# Finding the strain along [0001] under uniaxial stress at which MgZnO2 (R-3m) reaches a target minimum direct gap

Using PBE in FLEUR MaX-R8.1, we search for the strain along [0001] under uniaxial stress at which the minimum direct gap of MgZnO2 (R-3m) equals 2.518 eV within 0.020 eV. The available runs cover 0, +1.5, +3 and +4.5 %, and no other settings.

We start at 0 % and get 2.744 eV. With +3 %, the next run gives 2.528 eV. This is the only direction left, because the first run used the last setting at one end of the range and its value was too high. We are within the tolerance now, so the search stops here after two runs.